At what biaxial strain in the (0001) plane does the density of states near the Fermi level of ReMoSe2S2 (P-6m2) reach 0.39 states/eV per atom, to within 0.01 states/eV per atom? We answer this with calculations using LDA in GPAW 26.7.0. The crystal structures had been relaxed beforehand with PBE+D3(BJ). It should be borne in mind that the computations are limited to -1.6, -0.8, 0, +0.8 and +1.6 %.

The first run, at -0.8 %, gives 0.34 states/eV per atom.

The result falls short of the target, and one run gives no sense of direction, so the next trial is at 0 %. It returns 0.38 states/eV per atom.

This is within the tolerance, so the search stops here.